The question here is which biaxial strain in the (0001) plane brings the density of AlGaCu2O4 (P-3m1) to 5.560 g/cm³, with a tolerance of 0.010 g/cm³. The runs were done with r2SCAN in the unnamed plane-wave code. Keep in mind that runs can be done only at 0, +1, +2 and +3 %.

Starting at 0 %, we get 5.749 g/cm³.

Our value is too high. It is known that stretching a crystal usually lowers its density. Following that, we try +2 % and obtain 5.566 g/cm³.

This meets the target of 5.560 g/cm³ within the tolerance, so no further runs are needed. In total the search took two runs.